Among 14 crystals of space group P-6m2 that contain silicon, the search looks for one with a density of 5.54 g/cm³ (within 0.30 g/cm³). Each candidate is calculated separately with PBEsol in VASP 6.6.1.

Each candidate's mean atomic mass was available from the start and is listed below.

```
candidate	mean atomic mass (u)
Ti2SiGe	49.11
W2SiGe	117.10
Co5Ni2SiGe3	59.82
Si5Sn	43.19
Ti4AlSiN2	34.32
ScMn6Si3Sn3	62.69
La2NiSi3	70.13
LaRu3SiSb	98.66
GaCu2Si2B	43.97
BaYSiH	63.83
Pt4SiGe	146.84
Ni3Si2	46.45
HfCo6Si2Ge4	67.60
Ta6AlSiC4	99.07
```

For crystals of space group P-6m2 that contain silicon, the mean atomic mass and the density have mostly risen together in earlier results. Those with a higher mean atomic mass tend to have a higher density, and this guides the choice. The search begins with Ta6AlSiC4, which gives 12.78 g/cm³. The last result is too high, so a crystal with a lower mean atomic mass is next: Ti4AlSiN2, whose mean atomic mass is 34.32 u. It gives 4.57 g/cm³. A linear estimate from the last two results places the target near a mean atomic mass of 41.97 u. The closest remaining candidate is Si5Sn, at 43.19 u. It gives 3.24 g/cm³. With Si5Sn, the result went the wrong way. This shows that the mean atomic mass is not the only factor, and the search continues from here. To bring the result up, the search picks a crystal with a higher mean atomic mass: ScMn6Si3Sn3 (62.69 u). It gives 7.06 g/cm³. Drawing a straight line through the last two points gives a mean atomic mass of roughly 54.93 u for the target, and the nearest remaining candidate, Co5Ni2SiGe3 (59.82 u), yields 8.57 g/cm³. The result for Co5Ni2SiGe3 moved away from the target, against the rule of thumb. So the mean atomic mass is not all that counts, and the search continues. To bring the result down, the search picks a crystal with a lower mean atomic mass: GaCu2Si2B (43.97 u). It gives 5.39 g/cm³. It matches the target of 5.54 g/cm³, so the search ends here.